A sequence of runs with PBEsol in VASP 6.6.1 is carried out to identify the strain along [111] under uniaxial stress at which the volume per atom of InAs (zinc blende) equals 28.03 Å³ within 0.02 Å³. The settings considered here are restricted to -1.5, -0.75, 0, +0.75 and +1.5 %.

The first run, at 0 %, yields 28.26 Å³.

It is known that stretching a crystal usually gives it more volume. With the current value too high, the calculation was therefore repeated at -1.5 %, which yielded 28.04 Å³. The target is thus reached within the tolerance, and the search was completed after two runs.